## A worked example: setting the in-plane stress of Ba2ZrTiO6 (P4/mmm) through the biaxial strain in the (001) plane

This section shows how the biaxial strain in the (001) plane needed for an in-plane stress of 2.776 GPa in Ba2ZrTiO6 (P4/mmm) can be found by calculation. We accept a deviation of 0.600 GPa and use SevenNet-0 in SevenNet 0.13.0. The available settings are limited to -2, -1, +1 and +2 %, and the answer must be sought among these.

A first calculation is made at −2 %. The result is −6.826 GPa.

Our result is too low, and we use what is known to decide the next step. As more stretching needs more tensile stress, the appropriate setting is +1 %. With it we obtain 2.982 GPa.

With this result the target is met within the tolerance. In total the search required two runs.